### What pressure gives CaTi2PbO6 (P4/mmm) the volume per atom we want?

At which pressure does the volume per atom of CaTi2PbO6 (P4/mmm) reach 11.86 Å³, give or take 0.01 Å³? Calculations with PBE in SIESTA 5.4.2 can answer that. Runs are possible at 0, 1.5, 3 and 4.5 GPa, and at no other settings.

We start at 0 GPa and get 12.15 Å³. The value so far is too high. Since pressure lowers the volume per atom, the next setting to try is 1.5 GPa, which gives 12.05 Å³. A straight line through the last two runs reaches the target at about 4.4 GPa. The nearest available setting is 4.5 GPa, which gives 11.86 Å³. With this result inside the tolerance, the search is complete after three runs.